Matching a target electron affinity within films that contain copper

Among 9 films that contain copper, we look for one with an electron affinity of 4.955 eV within 0.050 eV, calculating candidates one at a time with HSEsol in VASP 6.6.1. Structural relaxation was carried out beforehand with PBE. Previously calculated band gaps of the candidates are given in the table below.

| candidate | crystal structure | film | band gap (eV) |
|---|---|---|---|
| GaCuSe2(110) | I-42d | 8.0 Å | 1.961 |
| LaInCu2O4(11-20) | – | 8 Å, In at the surface | 2.707 |
| CuAgBr2(11-20) | R3m | 8.4 Å | 2.401 |
| LaYCu2O4(11-20) | – | 8 Å, Y at the surface | 3.782 |
| CuCl(10-10) | wurtzite | 13.2 Å | 2.633 |
| LaAlCu2O4(11-20) | – | 8 Å, Al at the surface | 3.498 |
| NaCuO2(010) | C2/m | 8.3 Å | 1.443 |
| Cu2SnS3(010) | Cc | 17.4 Å | 0.737 |
| Cu6Ag2SeO3(0001) | – | 12 Å, Se at the surface | 2.140 |

Previous results for films that contain copper link a larger band gap mostly to a smaller electron affinity, and the choice is based on this.

The first candidate, LaYCu2O4(11-20), gives 1.830 eV.

Too low. The next candidate has a smaller band gap: Cu2SnS3(010), at 0.737 eV, gives 4.948 eV.

This result is within tolerance of the target, so this is the crystal sought.